Candidates among crystals that contain tantalum for a wanted maximum zone-centre phonon frequency without LO shift

The target was a maximum zone-centre phonon frequency without LO shift of 686.83 cm⁻¹, within 20.00 cm⁻¹. The candidates were 10 crystals that contain tantalum. I calculated one at a time, with r2SCAN in the unnamed plane-wave code. Here is the mean nearest-neighbour distance of each candidate from earlier calculations.

| candidate | structure | mean nearest-neighbour distance (Å) |
|---|---|---|
| Ba2TaGaO6 | P4/mmm | 2.141 |
| LiTaSe3 | R3c | 2.481 |
| TaPbSe2 | P-6m2 | 2.709 |
| TaN | wurtzite | 1.962 |
| Hf2TaC2N | P-3m1 | 2.258 |
| Ti2TaNbC4 | P4/mmm | 2.187 |
| TaGaCd2Bi4 | Pmm2 | 2.773 |
| Ta3Nb | P4/mmm | 2.862 |
| TaAlN | P4/nmm | 2.308 |
| TaAlWMo | F-43m | 2.750 |

For crystals that contain tantalum, earlier results show a clear trend. A larger mean nearest-neighbour distance usually means a lower maximum zone-centre phonon frequency without LO shift. So I picked candidates with that in mind. The first candidate was Ta3Nb. Its maximum zone-centre phonon frequency without LO shift came out at 195.49 cm⁻¹. The result was below the target. So I went to a smaller mean nearest-neighbour distance and chose Ti2TaNbC4 (2.187 Å). That gave 679.33 cm⁻¹. This one fits, so I stopped here.